# Adjusting biaxial strain in the (100) plane to reach a set band gap for SiGeN2O (Cc)

Calculations with LDA in CP2K serve to determine the biaxial strain in the (100) plane at which SiGeN2O (Cc) reaches a band gap of 3.620 eV, within 0.010 eV. Relaxation of the structures had been done with PBE in advance. Calculations can be carried out only at the following settings: 0, +0.5, +1 and +1.5 %.

The search starts at +1.5 %, which gives 3.540 eV. Because the opening run used the extreme setting and fell short of the target, the remaining options all lie on one side of it. Next in line is +1 %, with a result of 3.618 eV. That result lies within the tolerance, so the search stops here after two runs.